Tuning the mean nearest-neighbour distance of SrAg2Hg (Cmcm) by strain along [001] under uniaxial stress

The strain along [001] under uniaxial stress at which SrAg2Hg (Cmcm) has a mean nearest-neighbour distance of 3.0027 Å (tolerance 0.0001 Å) is determined from a series of PBE calculations with CP2K. Calculations are available only at 0, +1.2, +2.4 and +3.6 %.

Starting at 0 %, the value obtained is 2.9902 Å.
The result is too low. The next setting, +1.2 %, was taken on the side indicated by the fact that stretching a crystal usually moves its atoms apart. It gave 2.9992 Å.
The target has not yet been reached in this direction. At +2.4 %, further on, the value is 3.0024 Å.
Right direction, insufficient step. Continuing to +3.6 % gives 3.0027 Å.
This meets the target within the tolerance. No further runs were made.